Looking for the strain along [001] under uniaxial stress that gives SrCr2As2 (I4/mmm) the wanted volume per atom

At which strain along [001] under uniaxial stress does the volume per atom of SrCr2As2 (I4/mmm) come to 20.29 Å³, give or take 0.02 Å³? We answer this with PBE runs in VASP 6.6.1. The available settings are limited to 0, +1.2, +2.4 and +3.6 %, and the answer must be sought among these.

At +3.6 % the first run comes out at 20.42 Å³.
The value so far is too high. Since stretching a crystal usually gives it more volume, the next run uses +2.4 %, which gives 20.34 Å³.
The linear estimate says about +1.7 %. We ran the nearest available setting, +1.2 %, and got 20.26 Å³.
Neither +1.2 % nor +2.4 % gets within the tolerance of the target, although 20.29 Å³ lies between their results and the two settings are neighbours. The nearer one is +1.2 %, with 20.26 Å³. A straight line through both results crosses 20.29 Å³ at about +1.6 %.